### What share of Si replaced by Sn brings SiO2 (P6_3/mmc) to the wanted lattice parameter a

The task is to find the share of Si replaced by Sn at which SiO2 (P6_3/mmc) has a lattice parameter a of 5.797 Å, to within 0.050 Å. The lattice parameter a is calculated with rigid-ion Morse in LAMMPS. Keep in mind that the crystal can be computed at 0, 25, 50, 75 and 100 % only.

A first run is made at 0 %, and it gives 5.247 Å. Next comes 50 %, which gives 5.765 Å. It is chosen because the first run, made at the extreme setting, gave a value that was too low, so only settings on the opposite side are left to try. This is within the tolerance of the target, so the search ends here.